Using PBEsol in Quantum ESPRESSO, we searched for the strain along [0001] under uniaxial stress at which Ga2O3 (R-3c) has a mean nearest-neighbour distance of 1.925 Å, within 0.001 Å. Only -2, -1, 0, +1 and +2 % are available as settings for the runs.

At 0 %, the result is 1.929 Å. The current result is too high. Because stretching a crystal usually moves its atoms apart, the search moved to -1 %, which gave 1.927 Å. The linear estimate is -2.0 %. The nearest setting we can use is -2 %. It gives 1.925 Å. The target was 1.925 Å, and this result is within the tolerance. The search ended after three runs.

The table summarizes the runs described above in chronological order.

```
strain (%)  mean nearest-neighbour distance (Å)
0                                         1.929
-1                                        1.927
-2                                        1.925
```